The task is to find, among 16 crystals that contain tungsten, one with a shear modulus of 79.6 GPa to within 3.0 GPa. Candidates are calculated one by one with SevenNet-0 in SevenNet.

The formation energy of each candidate is known from earlier calculations and is listed below.

| candidate | formation energy (eV/atom) |
|---|---|
| WMoSiN (Pmm2) | -0.28 |
| Co3Ru3WMo (P3m1) | -0.05 |
| NbWMo2 (Heusler) | -0.17 |
| ZrWN2 (P3m1) | -0.78 |
| CoW (R-3m) | 0.08 |
| Co3W3Si2Ge (P-62m) | -0.30 |
| NbW4MoSi8Ge4 (Amm2) | -0.31 |
| NiW3 (Fm-3m) | 0.06 |
| TiW2CN2 (P-6m2) | -0.54 |
| WMo2N3 (P-3m1) | -0.40 |
| HfW2MoN2 (P4mm) | -0.58 |
| ZrWSi2 (Pmc2_1) | -0.52 |
| ZrAlW2C4 (C2/m) | -0.17 |
| Hf2VWC4 (C2/m) | -0.63 |
| W5Mo2 (Fmmm) | -0.01 |
| Zr2TaWSi4 (Pm) | -0.65 |

The choice is guided by earlier results for crystals that contain tungsten, in which a higher formation energy is mostly accompanied by a lower shear modulus.

The search begins with NiW3, which gives 43.0 GPa. The value lies below the target, so Co3W3Si2Ge, whose formation energy of -0.30 eV/atom is lower, is calculated next, giving 47.1 GPa. With the result below the target, Hf2VWC4 follows, having a formation energy of -0.63 eV/atom, which is lower. Its result is 97.9 GPa. A straight line through the last two results puts the target at a formation energy of about -0.51 eV/atom. Of the candidates left, ZrWSi2 comes nearest (-0.52 eV/atom), and it gives 48.0 GPa. Drawing a straight line through the two latest results gives a formation energy of roughly -0.59 eV/atom. HfW2MoN2, with -0.58 eV/atom, is nearest among those remaining and returns 81.8 GPa. As the value meets the target of 79.6 GPa within the tolerance, the search ends with this crystal.